The strain along [001] under uniaxial stress at which the isotopically pure lattice thermal conductivity at 300 K of ZnAl2O4 (spinel) reaches 20.88 W/(m K), within 0.08 W/(m K), is determined from calculations with PET-OMat-S in UPET 0.3.1. Runs can be carried out at 0, +0.8, +1.6 and +2.4 % and at no other settings.

Starting at +0.8 %, the calculation yields 22.24 W/(m K). A second run is required because the first value lies above the target and a single point does not indicate the direction. At +1.6 %, 21.54 W/(m K) is obtained. A linear estimate from the last two runs places the target at about +2.35 %. The calculation is therefore performed at +2.4 %, the closest available setting, and yields 20.84 W/(m K). This result meets the target within the tolerance. The search was accordingly concluded, three runs having been made in all.

A complete list of the runs, arranged in the sequence in which they were carried out, is given in the table below.

| strain (%) | lattice thermal conductivity at 300 K, single isotopes (W/(m K)) |
|---|---|
| 0.8 | 22.24 |
| 1.6 | 21.54 |
| 2.4 | 20.84 |